Screening films with (11-20) faces for a target electron affinity

This search covers 14 films with (11-20) faces. The target is an electron affinity of 2.7 eV, with a tolerance of 0.1 eV, and I calculate the candidates singly with HSE06@PBE in GPAW 26.7.0. All structures were relaxed beforehand with PBEsol, and I kept them fixed for the calculations reported here. The table below gives the band gap of each candidate, as known from earlier calculations.

| candidate | crystal structure | film | band gap (eV) |
|---|---|---|---|
| ZnCdHgS3(11-20) | P3m1 | 4.0 Å | 2.913 |
| KBiS2(11-20) | R-3m | 8.2 Å | 2.712 |
| Ge2SnTe2Se(11-20) | P3m1 | 6.3 Å | 0.634 |
| AlInAs2(11-20) | R3m | 8.3 Å | 1.777 |
| AlGaSbP(11-20) | R3m | 4.1 Å | 2.315 |
| AlInAsP(11-20) | P3m1 | 8.1 Å | 2.109 |
| CsKBr2(11-20) | P-3m1 | 9.4 Å | 5.154 |
| MgZnTe2(11-20) | R3m | 8.8 Å | 2.905 |
| Ga2AsP(11-20) | P3m1 | 3.9 Å | 2.578 |
| Al2SbP(11-20) | P3m1 | 4.1 Å | 2.348 |
| ZnCd2Te2Se(11-20) | P3m1 | 4.4 Å | 2.769 |
| AlN(11-20) | wurtzite | 6.2 Å | 4.088 |
| Cd2TeSe(11-20) | P3m1 | 11.1 Å | 1.973 |
| Ca2IN(11-20) | R-3m | 5.6 Å | 1.530 |

For films with (11-20) faces, the electron affinity is mostly smaller where the band gap is larger, according to earlier results. This guided my choice.

Starting with Cd2TeSe(11-20), I get 3.9 eV for the electron affinity.

The value is above the target. I therefore chose AlN(11-20), with its larger band gap of 4.088 eV, and got 2.7 eV.

With this result, I have found the crystal I was looking for, after two runs.